### Tuning the mean nearest-neighbour distance of Sr2ZrRuO6 (C2/m) by strain along [001] under uniaxial stress

The question here is which strain along [001] under uniaxial stress gives Sr2ZrRuO6 (C2/m) a mean nearest-neighbour distance of 2.1262 Å, within 0.0006 Å, and we settled it with SevenNet-0 calculations in SevenNet. Calculations are available only at -2.4, -1.6, -0.8 and 0 %, so the answer is limited to these settings.

At 0 %, the starting point, the result is 2.1302 Å.
Given that stretching a crystal usually moves its atoms apart, a value that is too high points toward -0.8 %, and the run there gave 2.1265 Å.
That is close enough to the target, 2.1262 Å, and the search stops here after two runs.